CaF2 (fluorite): adjusting share of Ca replaced by Mg to reach a wanted mean nearest-neighbour distance

We want to find the share of Ca replaced by Mg at which CaF2 (fluorite) has a mean nearest-neighbour distance of 2.276 Å, within 0.010 Å. The runs are done with PBE, using ABINIT. The calculations are limited to a fixed set of settings, namely 0, 25, 50, 75 and 100 %, and no values in between are available.

We begin at 50 % and obtain 2.245 Å. The value is below the target. With a single point the direction is not yet known, so a second run follows at 100 %. It gives 2.161 Å.

From a linear estimate based on the last two runs, the target should lie near 32 %. The run at 25 %, as close as the settings allow, gives 2.279 Å. That lies within the tolerance of the target, so the search ends here.

It helps to have the runs side by side, so here they are in the order in which they were performed.

```
share replaced (%)	mean nearest-neighbour distance (Å)
50	2.245
100	2.161
25	2.279
```